# Finding the pressure that gives KBiO2 (R-3m) a target density

Here we search for the pressure that brings the density of KBiO2 (R-3m) to 6.96 g/cm³ within 0.03 g/cm³, using PBE+D3 in SIESTA. Our choice is restricted to 0, 2.5, 5 and 7.5 GPa, because these are the only settings at which a run can be done.

We begin with 0 GPa, which gives 6.51 g/cm³. The value so far is too low. Since pressure raises the density, the next run uses 2.5 GPa, which gives 6.75 g/cm³. A linear estimate from the last two runs puts the target near 4.7 GPa. We run at 5 GPa, the closest available setting, and get 6.95 g/cm³. That is within the tolerance, and the search ends here.

The table below lists every run described above, in the order in which it was made.

| pressure (GPa) | density (g/cm³) |
|---|---|
| 0 | 6.51 |
| 2.5 | 6.75 |
| 5 | 6.95 |